Question: which of 14 films with (10-11) faces reaches a surface energy of 0.206 J/m², to within 0.040 J/m²? Candidates are run one after another with SevenNet-0 in SevenNet. Earlier calculations give the mean nearest-neighbour distance of each candidate, listed below.

| candidate | crystal structure | film | mean nearest-neighbour distance (Å) |
|---|---|---|---|
| IrTe2(10-11) | CdI2 type | 8.6 Å | 2.6320 |
| Bi(10-11) | R-3m | 18.9 Å | 3.0981 |
| ZrGe2O6(10-11) | P-31m | 12.4 Å | 1.8910 |
| BaCd2P2(10-11) | P-3m1 | 3.4 Å | 2.7085 |
| LaCu2(10-11) | P6/mmm | 13.2 Å | 2.6587 |
| Ta2VN3(10-11) | P-62m | 9.6 Å | 1.9551 |
| LaAl2Pb2(10-11) | P-3m1 | 3.6 Å | 2.9137 |
| AlCu4(10-11) | R-3m | 4.5 Å | 2.4714 |
| In2O3(10-11) | R-3c | 4.6 Å | 2.0793 |
| CaSnO3(10-11) | R-3 | 18.2 Å | 2.1049 |
| Al2O3(10-11) | R-3c | 6.0 Å | 1.8180 |
| ZrB2(10-11) | P6/mmm | 10.8 Å | 2.0189 |
| CaZn2Sb2(10-11) | P-3m1 | 6.9 Å | 2.7543 |
| Gd2SeO2(10-11) | P-3m1 | 9.0 Å | 2.3537 |

Since earlier results for films with (10-11) faces show a larger mean nearest-neighbour distance mostly going with a lower surface energy, the search follows that pattern when choosing candidates.

Starting with Al2O3(10-11), we get 1.085 J/m². That is too high, so next comes a crystal with a larger mean nearest-neighbour distance: AlCu4(10-11), at 2.4714 Å. It gives 1.349 J/m². With AlCu4(10-11), the result moved away from the target instead of toward it. The mean nearest-neighbour distance isn't all that counts, so we go on with the search. Since that is too high, we pick Bi(10-11), whose mean nearest-neighbour distance is larger at 3.0981 Å. Its result is 0.194 J/m². This crystal is the one we were after, and the search ends.